This brief looks for the pressure at which Al2O3 (R-3c) has a lattice thermal conductivity at 300 K of 41.8 W/(m K), to within 0.4 W/(m K). The calculations use PET-OMAD-S+D3(BJ) and are run with UPET. For reference, the available settings are 0, 2, 4 and 6 GPa, and no others.

The first run, at 0 GPa, gives 39.0 W/(m K). Since the first run already used the outermost setting and fell short, only one side of the range is left to try. With 4 GPa, the value comes out at 44.5 W/(m K). From the last two runs, a linear estimate gives roughly 2.0 GPa. The next run is at 2 GPa, the nearest available setting, with a result of 41.8 W/(m K). The value is now close enough to 41.8 W/(m K), and the search ends after three runs.

For reference, the runs above are collected below in the order they were made.

| pressure (GPa) | lattice thermal conductivity at 300 K (W/(m K)) |
|---|---|
| 0 | 39.0 |
| 4 | 44.5 |
| 2 | 41.8 |